Among 11 crystals of three elements, a crystal with a band gap of 2.81 eV, within 0.10 eV, is sought. Each candidate is calculated in turn with PBE using GPAW 26.7.0. All structures were relaxed with PBEsol before these calculations. Known values of mean atomic mass for all candidates are given below.

| candidate | structure | mean atomic mass (u) |
|---|---|---|
| NaMoO2 | R-3m | 37.73 |
| HfSnO4 | I4_1/amd | 60.20 |
| LaTaO4 | I-4m2 | 63.98 |
| AlGa3Sb4 | P3m1 | 90.40 |
| VMoN2 | Pmm2 | 43.73 |
| ZrHfSe4 | R-3m | 97.60 |
| MgGa2O4 | Imma | 32.54 |
| NbBO4 | I4_1/amd | 27.95 |
| Ga3InAs4 | P-43m | 77.96 |
| TaW3C2 | P6_3/mmc | 126.08 |
| TaNb2N3 | P-6m2 | 68.13 |

In earlier results for crystals of three elements, the band gap is mostly smaller when the mean atomic mass is higher. This relation is used to select the next candidate.

The search starts with VMoN2, which gives 0.00 eV. The value lies below the target, so NbBO4, whose mean atomic mass is lower at 27.95 u, is calculated next. It gives 2.78 eV. This crystal therefore meets the criterion, and the search stops after two runs.